Sifting through crystals of space group R-3c in pursuit of a given mean nearest-neighbour distance

Which of 14 crystals of space group R-3c has a mean nearest-neighbour distance of 2.00 Å, to within 0.03 Å? To find out, the mean nearest-neighbour distance is calculated for one candidate at a time with PBE in the unnamed code.

What we do know beforehand is the mean atomic mass of every candidate, as follows.

```
candidate,mean atomic mass (u)
CoCO3,24
Al2O3,20
Rh2O3,51
NaNO3,17
AlGaO3,29
Sc2O3,28
Gd2O3,72
ScBiO3,60
ScCoO3,30
AgNO3,34
Zr3O,72
GdAl7Au3,85
Hf3O,138
ScBO3,21
```

Earlier results for crystals of space group R-3c show that those with a higher mean atomic mass mostly have a larger mean nearest-neighbour distance as well, which helps to guide the choice.

We start with Gd2O3, which gives 2.29 Å.

Too high, so we turn to a lower mean atomic mass, choosing AgNO3 (34 u), which gives 1.52 Å.

A linear estimate from the two latest results places the target at about 58 u in mean atomic mass. ScBiO3, at 60 u, is the closest remaining candidate, giving 2.15 Å.

A straight line through the last two results puts the target at a mean atomic mass of about 54 u. The nearest of the remaining candidates is Rh2O3, at 51 u, and it gives 2.05 Å.

The search ends here without a match. Judging by the results so far and the rule that steered the search, the crystal we are after should have a mean atomic mass between 34 u and 51 u, yet none of the candidates still untried falls in that window. The nearest result came from Rh2O3, at 2.05 Å.